## Finding the biaxial strain in the (0001) plane at which TiTaC2 (R-3m) reaches a given density

The task is to determine at which biaxial strain in the (0001) plane the density of TiTaC2 (R-3m) comes to 9.6 g/cm³ within 0.1 g/cm³. Each run is a PBEsol calculation in VASP 6.6.1. Runs are available only at -3, -1.5, 0, +1.5 and +3 %, and no intermediate settings may be used.

We begin at -3 % and obtain 10.5 g/cm³. So far the value is too high. Since stretching a crystal usually lowers its density, the next setting should lie on the side that corrects this, and we therefore try -1.5 %, which gives 10.2 g/cm³. Drawing a straight line through the last two results, we expect the target near +1.5 %. We therefore run at +1.5 %, the closest setting available, and obtain 9.8 g/cm³. From a linear estimate through the last two runs, the target should lie near +3.0 %. The closest setting on offer is +3 %, which gives 9.6 g/cm³. The result lies within the tolerance, and the search for 9.6 g/cm³ is complete after four runs.

All of the runs described above appear in the following table, kept in their original order.

```
strain (%)  density (g/cm³)
-3                     10.5
-1.5                   10.2
1.5                     9.8
3                       9.6
```